We search for the strain along [0001] under uniaxial stress that gives Ga2InAu2 (P6_3/mmc) a volume per atom of 20.14 Å³ within 0.01 Å³. The volume per atom is calculated with PBEsol in GPAW. Only the settings 0, +1, +2 and +3 % are available for calculation.

Run 1 is at 0 % and gives 19.95 Å³.

The search has so far given a value that is too low. We used the fact that stretching a crystal usually gives it more volume to choose the next setting. That setting is +2 %. The result is 20.07 Å³.

A linear estimate from the last two runs places the target near +3.2 %. The run at +3 %, the nearest available setting, gives 20.14 Å³.

This result matches the target of 20.14 Å³ within the tolerance. The search ends here, after three runs.